**Selection among films that contain magnesium by minimum direct gap**

One of 12 films that contain magnesium is to be identified whose minimum direct gap comes to 0.7 eV, within 0.1 eV. The candidates are calculated in turn with r2SCAN in VASP. From earlier calculations, the mean nearest-neighbour distance of the candidates is as follows.

```
candidate           crystal structure    film  mean nearest-neighbour distance (Å)
Mg5ZnO6(100)                     C2/m  12.7 Å                                2.093
BaMgC2O6(11-20)                  R-3m   7.5 Å                                1.496
LiMgAs(110)              half-Heusler   8.8 Å                                2.603
MgSb2O6(100)                 P4_2/mnm   9.5 Å                                1.959
Mg2PCl(11-20)                   P-6m2   6.7 Å                                2.531
MgZnO2(11-20)                   P-6m2   5.2 Å                                1.962
MgCdS2(11-20)                    P3m1   8.2 Å                                2.420
MgInBr3(001)                     Pnma  22.7 Å                                2.739
KMgBi(100)                     P4/nmm   7.3 Å                                3.126
MgCd2C3N6(010)                   C2/m  15.5 Å                                1.487
MgS(11-20)                   wurtzite   6.0 Å                                2.384
Mg3Zn2CdTe6(10-10)               P31m  20.1 Å                                2.691
```

Within films that contain magnesium, those with a larger mean nearest-neighbour distance have in earlier results mostly shown a smaller minimum direct gap. The next candidate is chosen with this in mind.

MgS(11-20) is calculated first and gives 3.8 eV.

Too high a result calls for a larger mean nearest-neighbour distance. The candidate KMgBi(100), at 3.126 Å, gives 0.7 eV.

This is the crystal that was looked for, and the search stops here.